Finding the biaxial strain in the (001) plane at which the density of Si3N4 (Fd-3m) is 3.90 g/cm³, within 0.01 g/cm³, took several PET-OMat-S calculations in UPET 0.3.1, which I describe below. Runs are possible only at -1.6, -0.8, 0, +0.8 and +1.6 %, so that is the set of settings to choose from.

My starting point was 0 %, and the result there was 3.95 g/cm³. The value so far was too high, and since stretching a crystal usually lowers its density, the next setting had to lie on the side that corrects this. I chose +0.8 %, which gave 3.91 g/cm³. This run, at +0.8 %, gave 3.91 g/cm³, which is close enough to 3.90 g/cm³, and so two runs were enough.